Selecting among crystals of space group P4/mmm that contain oxygen by density of states near the Fermi level

The search looks among 9 crystals of space group P4/mmm that contain oxygen for one with a density of states near the Fermi level of 0.874 states/eV per atom, within 0.030 states/eV per atom. Candidates are calculated one by one with BLYP in SIESTA. Earlier calculations provide the volume per atom of all candidates. They are listed here.

| candidate | volume per atom (Å³) |
|---|---|
| CoAgO2 | 11.9 |
| Sr2ZrNbO6 | 14.4 |
| HfWO4 | 10.9 |
| NbSnPb2O6 | 15.0 |
| Sr2NbSnO6 | 14.8 |
| Sr2HfNbO6 | 14.3 |
| Ca2NbBiO6 | 15.9 |
| Sr2TiNbO6 | 13.3 |
| TaPb2BiO6 | 16.5 |

Among crystals of space group P4/mmm that contain oxygen, a larger volume per atom has mostly gone with a lower density of states near the Fermi level in earlier results. The search uses this to pick the next candidate.

1. TaPb2BiO6 comes first and gives a density of states near the Fermi level of 0.128 states/eV per atom.
2. This is too low, so a crystal with a smaller volume per atom is next: Sr2TiNbO6, at 13.3 Å³. It gives 0.236 states/eV per atom.
3. With the value too low, the next candidate is HfWO4, with a smaller volume per atom (10.9 Å³). It yields 0.874 states/eV per atom.

This is the crystal that was looked for, and the search ends.